Adjusting biaxial strain in the (0001) plane to set the mean nearest-neighbour distance of LiOsO3 (R-3c)

Target: mean nearest-neighbour distance of LiOsO3 (R-3c) equal to 1.9610 Å, tolerance 0.0030 Å. Variable: biaxial strain in the (0001) plane. Method: PBE. Program: Quantum ESPRESSO 7.5. Runs are available only at the following settings: -1.5, -0.75, 0, +0.75 and +1.5 %.

Run 1, at -1.5 %: 1.8972 Å. The current result is too low. It is known that stretching a crystal usually moves its atoms apart. Accordingly, -0.75 % is chosen next. Result: 1.9120 Å. From a linear estimate the target lies at about +1.73 %. At +1.5 %, the nearest available setting, the value is 1.9597 Å. The result agrees with the target of 1.9610 Å within the tolerance. The search is complete after three runs.